### Matching a wanted effective hole mass within crystals that contain selenium

Search over 13 crystals that contain selenium for an effective hole mass of 0.594 mₑ, within 0.020 mₑ. One PBEsol calculation per candidate, run in VASP.

Earlier calculations give the band gap of each candidate:

\begin{tabular}{lr}
\hline
candidate & band gap (eV) \\
\hline
ZrSe2 (Pca2\_1) & 0.465 \\
AlInHgSe4 (I-4) & 0.890 \\
MgZn3SeS3 (R3m) & 1.585 \\
Al2GeSe (I-42d) & 1.133 \\
Na10In2Se3S5 (P1) & 1.758 \\
ZnCd4Se2S3 (R3m) & 0.515 \\
Ga2CuPSeS (C222\_1) & 0.340 \\
BeCd5SeS5 (Cm) & 1.169 \\
As2Se5 (Fdd2) & 1.384 \\
MgSc2Se4 (spinel) & 0.994 \\
Mg6Zn2Te7Se (Imm2) & 0.500 \\
Zn8Te7Se (Pmm2) & 0.998 \\
Zn3HgSe4 (P-4m2) & 0.448 \\
\hline
\end{tabular}

In earlier results for crystals that contain selenium, band gap and effective hole mass mostly rise together: a larger band gap goes with a larger effective hole mass. The next candidate is chosen on that basis.

Run 1, Zn3HgSe4: 0.124 mₑ. The result is too low. Moving to a larger band gap, MgZn3SeS3 at 1.585 eV gives 0.375 mₑ. Too low, so a crystal with a larger band gap is next: Na10In2Se3S5 (band gap 1.758 eV). It gives 0.583 mₑ. This crystal is the one that was looked for, and the search ends.